Using PBEsol in the unnamed plane-wave code, we calculate the band gap of 11 films that contain gallium one by one until one reaches 1.4 eV within 0.1 eV.

Each candidate already has a calculated mean nearest-neighbour distance, shown in the table.

```
candidate           crystal structure    film  mean nearest-neighbour distance (Å)
AlGa4As5(11-20)                   R3m   4.0 Å                               2.3944
Al4GaAsP4(11-20)                  R3m   5.8 Å                               2.3510
GaAgBrN(11-20)                    R3m   6.6 Å                               2.1146
YGa3Pt(100)                     I-4m2   4.1 Å                               2.6400
AlGa2N3(100)                     Imm2   7.9 Å                               1.8678
GaInP2(11-20)                    R-3m   5.6 Å                               2.5349
Ga5InP6(010)                       Cm  17.5 Å                               2.3568
GaN(10-10)                   wurtzite   8.3 Å                               1.8739
Al2GaIn2As5(11-20)                R3m   6.2 Å                               2.4974
ScGaO3(11-20)                     R3c   5.2 Å                               1.9270
AlGaInP3(010)                    Imm2   7.9 Å                               2.3735
```

Earlier work on films that contain gallium shows the band gap mostly falling as the mean nearest-neighbour distance rises, so candidates with a larger mean nearest-neighbour distance are expected to have a smaller band gap. YGa3Pt(100) comes first and gives 0.0 eV. Too low. The next candidate, GaAgBrN(11-20), has a smaller mean nearest-neighbour distance (2.1146 Å) and yields 0.9 eV. The result falls short of the target. We therefore pick ScGaO3(11-20), whose mean nearest-neighbour distance is smaller at 1.9270 Å, and obtain 2.9 eV. The search rule, applied to the results so far, puts the mean nearest-neighbour distance of the wanted crystal between 1.9270 Å and 2.1146 Å. No remaining candidate has a mean nearest-neighbour distance in that window, so the screening stops here. The nearest value comes from GaAgBrN(11-20), with 0.9 eV.